For AlBAs2 (P-4m2), the biaxial strain in the (001) plane is to be found at which the minimum direct gap equals 1.040 eV within 0.005 eV. Runs are made with r2SCAN in GPAW 26.7.0. Only the settings -1, 0, +1 and +2 % can be used for runs.

The first run, at 0 %, gives 1.026 eV.

The value is below the target, and the direction of change is not yet known, so -1 % is tried next. It gives 1.040 eV. The result agrees with the target, 1.040 eV, to within the tolerance. The search is therefore stopped.